Calculations with LDA in the unnamed code are used to determine the biaxial strain in the (0001) plane at which the volume per atom of LaYO3 (P-3m1) equals 14.270 Å³, within 0.020 Å³. It is assumed that runs are possible at -1.6, -0.8, 0, +0.8 and +1.6 % and at no other settings.

A starting value of 14.219 Å³ is obtained at 0 %.

It is known that stretching a crystal usually gives it more volume. With the current value too low, the setting is therefore moved to +0.8 %, and 14.302 Å³ is obtained.

The target of 14.270 Å³ cannot be met with the available settings. It falls between the results for the adjacent settings 0 % and +0.8 %, neither of which is close enough. The setting +0.8 % is the nearest, with 14.302 Å³. By straight-line interpolation, the target would be reached at about +0.49 %.